## Screening crystals that contain niobium for a chosen volume per atom

We search 15 crystals that contain niobium for one with a volume per atom of 21.5 Å³, within 0.4 Å³. Each candidate is calculated separately with optB86b-vdW in VASP. The table lists the known mean atomic mass of every candidate.

| candidate | structure | mean atomic mass (u) |
|---|---|---|
| NbGe | rock salt | 82.77 |
| NbWSe4 | P-6m2 | 98.77 |
| TiNbN2 | P4/mmm | 42.20 |
| NbFeSe2S2 | P-6m2 | 61.80 |
| NbN | wurtzite | 53.46 |
| NbN | NiAs type | 53.46 |
| TaNbTe8 | P422 | 129.47 |
| Nb2C | CdI2 type | 65.94 |
| NbWSi4 | P4/mmm | 64.85 |
| NbAl6W | P4/mmm | 54.83 |
| ZrNbC2 | R-3m | 52.04 |
| HfNbC | Cm | 94.47 |
| ZrNbO4 | P-4m2 | 41.35 |
| NbIr | P4/mmm | 142.56 |
| TiTaNb2N4 | P4/mmm | 58.83 |

Earlier results show a trend for crystals that contain niobium. A higher mean atomic mass usually comes with a larger volume per atom. We choose candidates with this in mind. We calculate TaNbTe8 first and get 29.4 Å³. Too high. Next is NbGe, whose mean atomic mass is lower, at 82.77 u. The result is 18.2 Å³. The linear estimate is a mean atomic mass of about 96.53 u. The closest remaining candidate is HfNbC, at 94.47 u, which gives 15.0 Å³. This breaks the rule of thumb: HfNbC lands further from the target. The mean atomic mass is only a rough guide. The search goes on. Since the result is too low, the next candidate has a higher mean atomic mass: NbWSe4, at 98.77 u, giving 21.3 Å³. That matches 21.5 Å³. The search ends after four runs.